Calculations at the LDA level with SIESTA 5.4.2 were used to find the pressure for which the density of InN (wurtzite) equals 7.124 g/cm³ to within 0.010 g/cm³. The available settings are restricted to 0, 1.5, 3 and 6 GPa.

A value of 6.977 g/cm³ resulted from the initial run at 0 GPa. The value obtained so far was too low. Since pressure raises the density, the search moved to 1.5 GPa, which gave 7.054 g/cm³. From a straight line through the two most recent points, the target is expected at about 2.9 GPa. The run at 3 GPa, the nearest available setting, yielded 7.127 g/cm³. This result agrees with the target within the tolerance, so that no further runs were required.